The pressure at which the lattice parameter c of TaReSe4 (P-6m2) attains 12.189 Å, within 0.010 Å, was located by means of PBE+D3(BJ) calculations in VASP. Runs are available at 0, 0.5, 1 and 1.5 GPa and at no other settings.

We began at 0 GPa, which yielded 12.274 Å. The next setting, 0.5 GPa, was selected on physical grounds: the value so far was too high, and pressure usually shortens the lattice parameters. This run gave 12.211 Å. The last step moved in the right direction but not far enough, so the next calculation was made further on, at 1 GPa. It gave 12.156 Å. Although the target of 12.189 Å is bracketed by the results for 0.5 GPa and 1 GPa, two neighbouring settings, neither lies within the tolerance, so the search stops without a match. The closest result is 12.211 Å, obtained with 0.5 GPa. Interpolating linearly, the target would be reached at roughly 0.70 GPa.

For reference, the runs described above are summarised below in chronological order.

| pressure (GPa) | c (Å) |
|---|---|
| 0 | 12.274 |
| 0.5 | 12.211 |
| 1 | 12.156 |